We look for a band gap of 2.2 eV, within 0.2 eV, among 16 crystals of four elements. One crystal is calculated at a time. The method is mBJ, and the program is VASP. The crystal structures were relaxed with PBEsol before these calculations.

Each candidate has a known mean atomic mass. These values are listed here.

```
candidate    structure  mean atomic mass (u)
K4AgAuAs2         C2/m                    76
ScTi2AgO6        I-42m                    34
Hf4Zn3SnO12       Im-3                    61
Cd4Te2SeS        I-42m                   102
YScGaN3           P3m1                    41
GaInHgTe4          I-4                   128
In2BAsP2          Imm2                    63
In3SbAsP          Imm2                    95
Lu2CuAgS4           Pm                    81
Na2WSnO6           R-3                    44
CaMgAsI           Pmm2                    67
Sr2TiPbO6         I4/m                    53
Y2TaNbO8            P1                    48
Sr2ZrSnO6         I4/m                    48
CsRbSn2I6       P4/mmm                   122
BaSrZr2O6       P4/mmm                    50
```

The choice of candidate relies on earlier results for crystals of four elements. In those results, the band gap is mostly smaller where the mean atomic mass is higher.

Candidate one is Y2TaNbO8. Its calculated band gap is 3.8 eV. This is too high. So a crystal with a higher mean atomic mass is next: K4AgAuAs2, with 76 u. It gives 1.9 eV. From a straight line through the last two results, the mean atomic mass should be about 72 u. CaMgAsI, with 67 u, is the nearest one left. It gives 2.1 eV. This crystal is the one that was searched for.